The aim is to find the biaxial strain in the (001) plane at which Sc2InN3 (Immm) has a minimum direct gap of 1.68 eV to within 0.01 eV. Each run is a PBEsol calculation in VASP. Runs are restricted to -2.4, -1.2, 0, +1.2 and +2.4 %, with no intermediate settings possible.

Starting from 0 % gives 1.57 eV. The result falls short of the target. A run at -1.2 % shows which way to move, giving 1.48 eV.

By a linear estimate, the target lies at about +1.5 %. The next run uses +1.2 %, the nearest available, and gives 1.66 eV. The direction is right, so the search continues further, to +2.4 %, and obtains 1.72 eV. The search ends without a match. The results at +1.2 % and +2.4 %, which are neighbours among the available settings, bracket 1.68 eV, yet both fall outside the tolerance. +1.2 % comes closest, at 1.66 eV. Linear interpolation puts the target near +1.6 %.